Using r2SCAN in the unnamed plane-wave code, we calculate the volume per atom of 13 crystals of space group Cmmm one at a time until we find one at 14.26 Å³, within 0.30 Å³. The following table lists the mean atomic mass of each candidate, known before the search.

| candidate | mean atomic mass (u) |
|---|---|
| TiAl2 | 33.94 |
| Ca3CdF8 | 32.05 |
| TiSi3O8 | 21.68 |
| Ti3SiO8 | 24.97 |
| TiSi3 | 33.03 |
| Al3Ni5 | 46.80 |
| TiSi | 37.98 |
| Ca3MgF8 | 24.71 |
| Ba | 137.33 |
| BaCa3F8 | 34.13 |
| SrTiO3 | 36.70 |
| HfMo | 137.22 |
| CaCd3F8 | 44.11 |

We let earlier results guide the search. For crystals of space group Cmmm, those with a higher mean atomic mass have mostly shown a larger volume per atom.

Our first calculation was for Ca3CdF8. Its volume per atom is 13.32 Å³.

This falls short of the target. A candidate with a higher mean atomic mass is needed, and TiAl2, with a mean atomic mass of 33.94 u, gives 15.70 Å³.

The target lies lower, so we went to a crystal with a lower mean atomic mass: TiSi3, at 33.03 u, which gives 14.08 Å³.

That matches the target of 14.26 Å³ within the tolerance, and the search ends after three runs.